**Search for the share of Al replaced by Sn that yields a target lattice parameter c in Al3As2P (P3m1)**

For Al3As2P (P3m1), the share of Al replaced by Sn yielding a lattice parameter c of 9.9628 Å to within 0.0700 Å is sought. PBEsol calculations with VASP 6.6.1 are used for this purpose. The accessible settings were limited to 0, 3.7, 8.33 and 16.67 %, and no intermediate values were considered.

The search is started at 8.33 %, where 9.7499 Å is obtained. As this value lies below the target and the direction of change is not yet known, a second run is performed at 3.7 %, giving 9.7422 Å. Since the previous step increased the deviation, a run on the opposite side, at 16.67 %, is performed and gives 10.1186 Å. No setting meets the tolerance. The neighbouring settings 8.33 % and 16.67 % give results either side of the target of 9.9628 Å, but neither lies close enough. The nearer is 16.67 %, with 10.1186 Å, and a straight line between the two results reaches 9.9628 Å at about 13.1 %.